# Dependence of the density of TiAlCoMo (Pmmm) on biaxial strain in the (010) plane

For TiAlCoMo (Pmmm), the biaxial strain in the (010) plane is varied until the density lies within 0.020 g/cm³ of 6.585 g/cm³. The density at each setting is calculated with PET-OMat-S in UPET 0.3.1. Runs are available only at -3, -1.5, 0, +1.5 and +3 %.

The first run, at 0 %, gives 6.786 g/cm³. The result so far is too high. Since stretching a crystal usually lowers its density, the next run uses +3 %, which gives 6.571 g/cm³. This meets the target of 6.585 g/cm³ within the allowed deviation. No further runs are needed. By interpolation between runs, a value of exactly 6.585 g/cm³ corresponds to about +2.80 %.